The aim is to find, among 11 films with (110) faces that contain silicon, a crystal whose maximum atomic spin moment is 1.211 μB within 0.100 μB. Each candidate is calculated in turn with r2SCAN in VASP. The structures were not relaxed with the method used here but with PBEsol. We list the density of states near the Fermi level of the candidates in the table below. The values are taken from earlier calculations.

```
candidate       crystal structure                     film  DOS within 0.2 eV of the Fermi level (states/eV per atom)
MnFeSi4(110)                    –   8 Å, Mn at the surface                                                       0.50
CrFeSi4(110)                    –   8 Å, Cr at the surface                                                       0.61
Ti4Co5Si6(110)                  –   9 Å, Ti at the surface                                                       0.43
HfCoIrSi2(110)               Cmme                    9.5 Å                                                       0.45
Co5W4Si6(110)                   –    9 Å, W at the surface                                                       0.55
CdCoIrSi(110)                P4mm                    8.0 Å                                                       0.41
CoNiSi2(110)                 Pmm2                    8.6 Å                                                       0.47
Mn2RuSi(110)                F-43m                    8.1 Å                                                       0.69
Mn2Fe5Si7(110)                  –  14 Å, Mn at the surface                                                       0.20
FeCo2Si(110)              Heusler                    3.9 Å                                                       0.75
TiVSi4(110)                  F222                    6.0 Å                                                       0.46
```

Among films with (110) faces that contain silicon, a higher density of states near the Fermi level mostly goes with a larger maximum atomic spin moment. This is known from earlier results. We use it to choose the next candidate. For CrFeSi4(110), the first candidate, the maximum atomic spin moment is 3.087 μB. The value lies above the target. The next choice is CdCoIrSi(110), with a lower density of states near the Fermi level of 0.41 states/eV per atom. It gives 1.156 μB. The crystal therefore meets the target. No further candidates were examined.